Among 10 gold-doped crystals, the target is a change in volume per atom of 1.2 % to within 0.1 %. Calculations use LDA in VASP and treat one candidate at a time.

Earlier calculations already provide the distance to the site's neighbours for each candidate. These values are:

```
candidate  crystal structure                      defect  mean distance to neighbours (Å)
Al6CuIrMo               I4mm  Au-doped, cell of 36 atoms                             2.59
LiAg7                  Fm-3m  Au-doped, cell of 32 atoms                             2.82
Ti2Ag                 I4/mmm  Au-doped, cell of 27 atoms                             2.85
PtSn2               fluorite  Au-doped, cell of 24 atoms                             2.84
Al2Cu                 I4/mcm  Au-doped, cell of 24 atoms                             2.60
Zn2GeSnO6                 R3  Au-doped, cell of 40 atoms                             2.13
ZnSnP2                 I-42d  Au-doped, cell of 32 atoms                             2.38
Al2CoCu                 Cmmm  Au-doped, cell of 36 atoms                             2.52
NiSi2               fluorite  Au-doped, cell of 24 atoms                             2.50
TiNbCo4                F-43m  Au-doped, cell of 24 atoms                             2.44
```

Among gold-doped crystals, a larger distance to the site's neighbours has mostly gone with a smaller change in volume per atom in earlier results, and the search uses this as a guide. First, Au-doped TiNbCo4 is calculated. Its change in volume per atom is 3.1 %. The result exceeds the target. Moving to a larger distance to the site's neighbours, we take Au-doped PtSn2 (2.84 Å), which gives 1.3 %. This is the crystal the search was looking for.